Screening crystals that contain calcium for a target Young's modulus

We are given 9 crystals that contain calcium and need one with a Young's modulus of 99.22 GPa, to within 4.00 GPa. Candidates are calculated one by one using MACE-MPA-0 in MACE.

The formation energy of each candidate is known from earlier calculations and is listed in the table below.

```
candidate           formation energy (eV/atom)
SrCaTa2O6 (P4/mmm)                       −2.97
CaGe2 (CdI2 type)                        −0.46
BaCaNb2O6 (P4/mmm)                       −2.86
Ca2ScRuO6 (C2/m)                         −2.61
BaCaSn2O6 (Fm-3m)                        −2.27
CaCoPdAs2 (I-4m2)                        −0.60
CaGa2Si2O8 (P-3c1)                       −2.71
Ca2SeSO6 (Pmn2_1)                        −2.15
Ca3SiO (Pm-3m)                           −1.53
```

Earlier results for crystals that contain calcium show that those with a higher formation energy mostly have a lower Young's modulus. This guides the choice of the next candidate.

For CaGa2Si2O8, the first candidate, the result is 105.67 GPa.

Too high, then. Next is BaCaSn2O6, whose formation energy of −2.27 eV/atom is higher, and it yields 213.36 GPa.

Here the rule of thumb fails: BaCaSn2O6 lies further from the target, so more than formation energy matters. The search proceeds. To bring the value down, CaCoPdAs2 is calculated (formation energy −0.60 eV/atom, higher): 62.77 GPa.

To bring the value up, the next candidate has a lower formation energy: Ca3SiO (−1.53 eV/atom). It returns 97.75 GPa.

That result matches the target of 99.22 GPa, and the search stops after four runs.